We sought the strain along [010] under uniaxial stress at which the density of Si3Ge2C (Imm2) reached 3.815 g/cm³ to within 0.004 g/cm³, using PBE calculations in GPAW. The search was limited to the settings for which runs were possible, namely -2, -1, 0, +1 and +2 %.

At 0 %, the first result was 3.837 g/cm³.

The result so far was too high. It is known that stretching a crystal usually lowers its density, so +1 % was chosen next and gave 3.815 g/cm³. That met the target. The final setting was +1 %, giving 3.815 g/cm³, after two runs.